To find a lattice parameter a of 6.3339 Å within 0.0600 Å among 11 crystals with the cubic perovskite structure, the candidates are calculated one by one with PW91 in VASP.

Each candidate's mean atomic mass is known in advance and appears in the following table.

| candidate | mean atomic mass (u) |
|---|---|
| BaSnO3 | 60.8 |
| ScAlO3 | 24.0 |
| SrTiO3 | 36.7 |
| BaZrO3 | 55.3 |
| RbCdCl3 | 60.8 |
| CsSnI3 | 126.5 |
| RbBiO3 | 68.5 |
| KCdCl3 | 51.6 |
| CsBiO3 | 78.0 |
| CsCdCl3 | 70.3 |
| BaTiO3 | 46.6 |

For crystals with the cubic perovskite structure, earlier results indicate that the mean atomic mass and the lattice parameter a mostly rise together: a higher mean atomic mass tends to accompany a larger lattice parameter a. The choice of candidates follows this. The search starts with BaTiO3, whose lattice parameter a comes out as 4.0318 Å. Too low a value calls for a higher mean atomic mass, so CsSnI3 (126.5 u) follows. It gives 6.2966 Å. This crystal fulfils the condition, which concludes the search.